Which share of As replaced by Sb gives In2AsP (P3m1) a Young's modulus of 60.10 GPa, within 2.00 GPa? Runs with SevenNet-0 in SevenNet are used to find it. Runs are available only at 0, 33.3, 66.7 and 100 %.

The search starts at 33.3 %. The result is 48.32 GPa.

This is too low. One run does not show which way to go, so a second run is made at 0 %. It gives 60.63 GPa.

The search finished after two runs. The last result is within the tolerance.

Between the runs, interpolation gives about 1.4 % for exactly 60.10 GPa.